We want the biaxial strain in the (001) plane at which the volume per atom of TiVO4 (I-4m2) comes to 11.42 Å³, give or take 0.01 Å³, and we are finding it with PBE in VASP. The available settings are 0, +1.2, +2.4 and +3.6 %, and nothing in between can be run.

Starting from 0 %, we get 11.35 Å³. So far the result is too low. Since stretching a crystal usually gives it more volume, we moved to +2.4 % next, and that gave 11.51 Å³. The linear estimate from the two most recent runs is about +1.1 %, so we went to the nearest available setting, +1.2 %. That gives 11.42 Å³. We are now within the tolerance of the target, so no further runs are needed. In total the search took three runs.